The question addressed was which of 12 crystals that contain germanium would have an effective electron mass of 0.30 mₑ with a tolerance of 0.01 mₑ. Calculations with PBE+D3 in CP2K 2026.2 were performed on one candidate at a time. The atomic positions and cell shapes were taken from an earlier relaxation with PBEsol.

Earlier calculations had already provided the minimum direct gap for each candidate, as shown below.

| candidate | structure | minimum direct gap (eV) |
|---|---|---|
| SiGe5N8 | F-43m | 2.0 |
| Si4GeC5 | P3m1 | 2.8 |
| Si3Ge3N8 | P-6 | 3.5 |
| In2Ge2O7 | C2/m | 2.0 |
| Zn4Si2GeSnN8 | P1 | 2.1 |
| Cd4Si2GeSnN8 | P1 | 1.3 |
| GeC | R-3m | 1.9 |
| Si3Ge3N8 | R3 | 3.2 |
| SiGe3O8 | R-3 | 1.5 |
| Na2GeO3 | Cmc2_1 | 3.4 |
| Li2GeO3 | Cmc2_1 | 3.9 |
| Ge2SiN4 | Cc | 2.6 |

Earlier results for crystals that contain germanium showed that those with a larger minimum direct gap mostly had a larger effective electron mass, and this guided the choice of candidates. Starting with Zn4Si2GeSnN8, the calculation gave 0.24 mₑ. Being too low, the result led to the choice of Si4GeC5, a crystal with a larger minimum direct gap of 2.8 eV, which yielded 0.34 mₑ. A straight line through the last two results put the target at a minimum direct gap of about 2.5 eV. Of the candidates left, Ge2SiN4 came nearest, at 2.6 eV, and it gave 0.30 mₑ. The value agreed with the target of 0.30 mₑ, so this crystal was taken as the one sought.